Among 13 crystals of space group P31m that contain nitrogen, which one has a formation energy of 0.3511 eV/atom to within 0.0500 eV/atom? We calculate the formation energy with MACE-MPA-0+D3(BJ) in MACE, taking one candidate at a time. As a starting point, earlier calculations supply the volume per atom of each candidate, summarised below.

```
candidate     volume per atom (Å³)
Al2InSi3C3N3                11.007
AlGa5N6                     11.260
ScAl2Ga3N6                  11.463
Al5GaN6                     10.601
Al5InN6                     11.163
AlIn2Si3C3N3                11.725
Al3GaIn2N6                  12.216
Ga6As5N                     20.531
B6Sb5N                      15.712
B6As5N                      12.483
B6P5N                       10.838
AlIn5N6                     14.722
AlB5N6                       6.444
```

The search is guided by a trend seen in earlier results for crystals of space group P31m that contain nitrogen, namely that those with a larger volume per atom mostly also have a higher formation energy.

We begin with AlIn2Si3C3N3, whose formation energy comes out at -0.4020 eV/atom.

The result lies below the target, and we therefore turn to a crystal with a larger volume per atom: B6Sb5N, whose volume per atom is 15.712 Å³. It gives 0.3720 eV/atom.

This crystal therefore meets the target of 0.3511 eV/atom within the tolerance, and the search ends after two runs.